At which pressure does the minimum direct gap of AlBN2 (Pmmn) reach 3.86 eV, within 0.01 eV? Calculations with LDA in SIESTA 5.4.2 answer this. The geometries come from an earlier relaxation with rev-vdW-DF2. Only the settings 0, 1.5, 3 and 6 GPa are available for runs.

The first run, at 0 GPa, gives 3.81 eV.

The search started from an extreme setting. That run gave a value that was too low. All remaining settings therefore lie on one side. The next choice was 3 GPa, which gave 3.88 eV.

By a linear estimate from the last two runs, the target lies near 2.1 GPa. The closest setting is 1.5 GPa. Its result is 3.86 eV.

This is within the tolerance, and the search ends.

All runs described above are listed here in order.

<table>
<tr><th>pressure (GPa)</th><th>minimum direct gap (eV)</th></tr>
<tr><td>0</td><td>3.81</td></tr>
<tr><td>3</td><td>3.88</td></tr>
<tr><td>1.5</td><td>3.86</td></tr>
</table>